The aim was to find the share of Ni replaced by Cu at which the lattice parameter a of Ni3O4 (Fd-3m) reached 8.2028 Å, within 0.0100 Å. Each run was a PBEsol calculation in VASP. Runs were possible only at 0, 16.7, 83.3 and 100 %.

At 83.3 %, the first result was 8.1828 Å. The value fell short of the target, and one run alone gave no direction. A run at 16.7 % followed and gave 8.0465 Å. A straight line through the last two runs reached the target at about 93 %. The nearest available setting was 100 %, which gave 8.2089 Å. This met the target within the tolerance. In all, three runs were made.